Using UPET 0.3.1 with PET-OMat-S, the longitudinal speed of sound was computed candidate by candidate to find which of 12 crystals that contain niobium comes to 6.998 km/s within 0.060 km/s. Already available for all candidates is the mean atomic mass, as listed here.

| candidate | mean atomic mass (u) |
|---|---|
| TiTaNb2O8 (Cm) | 45 |
| Hf2NbAlO8 (Cmm2) | 50 |
| Hf2Nb2PC2N (I4/mmm) | 76 |
| Hf4NbC5 (I4/mmm) | 87 |
| TaNb3P3N (Pm) | 71 |
| TaNbO4 (I4_1md) | 56 |
| HfTa4NbC4 (C2/m) | 104 |
| ZrHfNbN3 (P3m1) | 67 |
| NbMo (P4/nmm) | 94 |
| TaNb5CN2 (Cm) | 76 |
| NbB2 (P6/mmm) | 38 |
| Ta8NbWC10 (P2/m) | 92 |

Earlier results for crystals that contain niobium show that those with a higher mean atomic mass mostly have a lower longitudinal speed of sound. This trend guided the choice of candidates.

The search opens with TaNb5CN2, whose longitudinal speed of sound comes out at 6.389 km/s. Below target. Next is TaNbO4, chosen for its lower mean atomic mass (56 u), with the result 6.992 km/s. The search thus ends with this crystal, which meets the target within the tolerance.